**Candidates among crystals that contain silver for a wanted band gap**

The question was which of these 11 crystals that contain silver has a band gap of 1.59 eV, give or take 0.10 eV. I ran the candidates one by one with HSE06@PBE in GPAW. I didn't relax the structures with the method used here. They had been relaxed with PBEsol beforehand.

For guidance I used the mean atomic mass, which is known for all of them:

| candidate | mean atomic mass (u) |
|---|---|
| Cs2YAgCl6 (Fm-3m) | 67.53 |
| BaAg2GeS4 (I-42m) | 69.24 |
| MgAg2SiTe4 (I-42m) | 97.32 |
| LiNb2AgN3F3 (C2) | 39.96 |
| LiAgTe (half-Heusler) | 80.80 |
| AgNbO3 (R-3) | 49.75 |
| LuAgO2 (R-3m) | 78.71 |
| Li3Mg2AgC4O12 (P1) | 18.97 |
| K2InAgCl6 (Fm-3m) | 51.36 |
| Ag6HS2Cl (C2) | 74.78 |
| Na3AgBr4 (Pm-3m) | 62.06 |

I chose by mean atomic mass. In earlier results for crystals that contain silver, crystals with a higher mean atomic mass mostly have a smaller band gap. Cs2YAgCl6 came first, with a result of 5.52 eV. Too high. Next was MgAg2SiTe4, with a higher mean atomic mass of 97.32 u. The result was 1.38 eV. That is too low, so I picked a crystal with a lower mean atomic mass: LuAgO2, at 78.71 u. It gave 3.62 eV. The result was above the target. So I went to a higher mean atomic mass and chose LiAgTe (80.80 u). That gave 1.64 eV. This one fits, so I stopped here.